## The volume per atom of ScPb2SbO6 (Imm2) as a function of biaxial strain in the (100) plane: work so far

At which biaxial strain in the (100) plane does ScPb2SbO6 (Imm2) reach a volume per atom of 13.59 Å³, within 0.02 Å³? We settle this with PET-MAD-S 1.6 calculations done in UPET. Only the settings -2.4, -1.6, -0.8 and 0 % are available for runs.

A first run at -2.4 % yields 13.16 Å³.

Our current value was too low. Physics helps here: stretching a crystal usually gives it more volume. That fixes the side of the next setting, -0.8 %, and the run there gave 13.43 Å³.

A straight line through the last two runs reaches the target at about +0.15 %. The nearest setting available is 0 %, and it gives 13.58 Å³.

This lies close enough to the target value of 13.59 Å³, so no further runs are needed.